The question here is which of 12 crystals of two elements reaches a density of 5.4 g/cm³, give or take 0.2 g/cm³. We calculated the density one candidate at a time, using r2SCAN in VASP. The table below lists the mean atomic mass of each candidate, which we already know.

| candidate | mean atomic mass (u) |
|---|---|
| LaB4 (P4/mbm) | 36 |
| CaF2 (Pmc2_1) | 26 |
| GeSn (wurtzite) | 96 |
| BaH2 (P6_3/mmc) | 46 |
| Cu3Bi (Fm-3m) | 100 |
| Bi7Sb (R3m) | 198 |
| CsH (CsCl type) | 67 |
| TlCl (CsCl type) | 120 |
| SrTe (rock salt) | 108 |
| Si3Ge (Imm2) | 39 |
| MnS2 (Pa-3) | 40 |
| SiN2 (Pa-3) | 19 |

Previous results for crystals of two elements suggest that the mean atomic mass and the density tend to rise together: a higher mean atomic mass mostly means a higher density. We let this guide our choice.

For SiN2, our first candidate, we get a density of 4.3 g/cm³. That falls short of the target. Moving to a higher mean atomic mass, we tried BaH2 at 46 u, which gives 4.5 g/cm³. The result is too low. CsH, with a mean atomic mass of 67 u, is a candidate with a higher mean atomic mass, and it gives 4.0 g/cm³. For CsH, the result moved away from the target, against the rule of thumb, so the mean atomic mass is not all that counts. We carried on with the search. Since the last value falls short of the target, a candidate with a higher mean atomic mass is chosen. Cu3Bi (100 u) gives 10.4 g/cm³. The result is too high. GeSn, with a mean atomic mass of 96 u, is a candidate with a lower mean atomic mass, and it gives 5.5 g/cm³. That is close enough, so this is the one.